### Screening films that contain silicon for a given work function

My goal was to find, among 12 films that contain silicon, one whose work function comes to 3.89 eV within 0.08 eV. I ran PBE calculations in SIESTA for one candidate at a time. Here is the mean nearest-neighbour distance for each candidate, taken from earlier calculations:

```
candidate	crystal structure	film	mean nearest-neighbour distance (Å)
CaAlSi(11-20)	P-6m2	16.8 Å	2.704
HfTiSi2(010)	–	8 Å, Hf at the surface	2.629
HfNi2Si2(100)	I4/mmm	3.7 Å	2.347
CoNiSiGe(001)	P2_1	9.2 Å	2.347
VSi2(0001)	P6_422	4.2 Å	2.461
CaSi(001)	Cmcm	3.9 Å	2.696
PtSi(010)	Pnma	5.4 Å	2.414
BaSi(100)	–	8 Å, Ba at the surface	2.922
LaIrSi3(100)	I4mm	4.3 Å	2.554
Si2C(110)	Imma	5.1 Å	1.836
Ni2SiGe(100)	–	9 Å, Ge at the surface	2.355
NiSi2(111)	fluorite	12.6 Å	2.347
```

Among films that contain silicon, a larger mean nearest-neighbour distance has mostly gone with a smaller work function in earlier results. I let that steer which candidate to try.

For NiSi2(111), my first calculation, I got 4.48 eV. That was too high. I tried LaIrSi3(100) next, with a mean nearest-neighbour distance of 2.554 Å, which is larger, and found 3.93 eV. That makes this the crystal I was after, matching 3.89 eV closely enough.